## Biaxial strain in the (0001) plane required for a specified volume per atom in FeGe (P6/mmm)

For FeGe (P6/mmm), the biaxial strain in the (0001) plane is varied until the volume per atom equals 14.400 Å³ within 0.040 Å³. Each run is a PET-OMat-S calculation in UPET. Only the settings 0, +1, +2 and +3 % can be run.

The search starts at +1 %, which gives 14.638 Å³. Status: too high. Because stretching a crystal usually gives it more volume, the search moves to 0 %, which yields 14.405 Å³. This is within tolerance of the target, and the search ends.